Our task is to find the share of Ti replaced by Hf for which the mean nearest-neighbour distance of Y4Ti3SnO14 (R-3m) comes to 2.06 Å, allowing a deviation of 0.01 Å. The calculations are done with TPSS in VASP. The calculations can only be run at the following settings: 0, 33.3, 66.7 and 100 %.

We begin at 100 % and obtain 2.12 Å.

We started at the edge of the range of settings. That result was too high, which left only the settings on one side as candidates. Of these, 66.7 % came next, with a result of 2.09 Å.

Assuming the result changes linearly through the last two runs, the target lies at about 33 %. Using the nearest possible setting, 33.3 %, we obtain 2.06 Å.

This meets the target within the tolerance, and the search stops here. All together, three runs were made.